A crystal with an elastic constant C13 of 33.4 GPa, within 6.0 GPa, was searched for among 14 crystals of three elements. To this end, the elastic constant C13 was computed with MACE 0.3.16, using MACE-MPA-0, for one candidate at a time. The volume per atom of each candidate, as known from earlier calculations, is listed in the following table.

| candidate | structure | volume per atom (Å³) |
|---|---|---|
| Mg3Zn4O7 | R3m | 12.3 |
| NbVN2 | P321 | 10.5 |
| Al2RhRu | P4/mmm | 13.6 |
| Al2Ni7Si2 | P-6m2 | 12.0 |
| FeCo2Ni3 | P4mm | 11.1 |
| SrHfO3 | P4/mbm | 14.0 |
| Pt2SiGe | P4/mmm | 15.7 |
| ZnPb2S3 | P-3m1 | 23.3 |
| GaInSb2 | P-4m2 | 32.9 |
| TbInAs | P-6m2 | 24.2 |
| Co2Ni2Cu | R-3m | 11.1 |
| AlGa4As5 | I-4 | 23.6 |
| NiAgIr6 | P-6m2 | 14.4 |
| CoCu9Pt2 | P4/mmm | 12.6 |

Among crystals of three elements, a larger volume per atom has been found in earlier results to go mostly with a lower elastic constant C13, and the selection was guided accordingly. A value of 182.4 GPa was obtained for the first candidate, NbVN2. The value being above the target, the next candidate was TbInAs, which has a larger volume per atom (24.2 Å³). It gave 31.2 GPa. With this value, the crystal sought was found, and no further candidates were examined.